In this exercise we look for the pressure at which Si7Ge3 (Imm2) has a band gap of 1.54 eV, within 0.01 eV. The calculations are done with PBEsol0 in the unnamed code. The crystal structures used here had been relaxed beforehand with another method, PBEsol. The setting cannot be varied freely here, because results can be obtained at 0, 2, 4 and 6 GPa and at no other values.

Starting at 0 GPa, we find 1.58 eV.

The first run sat at the very edge of the available settings, and its value came out too high. That leaves only one direction in which to move, so the next run uses 2 GPa. The result is 1.54 eV.

Since this is close enough to the target of 1.54 eV, no further runs are needed.